The aim of this series is to determine at which biaxial strain in the (10-10) plane the volume per atom of GaCuO2 (R-3m) reaches 11.028 Å³, within 0.010 Å³. Calculations with PBEsol in the unnamed plane-wave code are used to answer this. The available settings are limited to -0.5, 0, +0.5 and +1 %, and calculations at intermediate values are not possible.

The initial run was made at 0 % and produced 10.895 Å³. Because stretching a crystal usually gives it more volume, a value that is too low indicates which side of the range to pursue. The run at +1 % was chosen on that basis and yields 11.027 Å³. The tolerance is met, and the search is accordingly closed.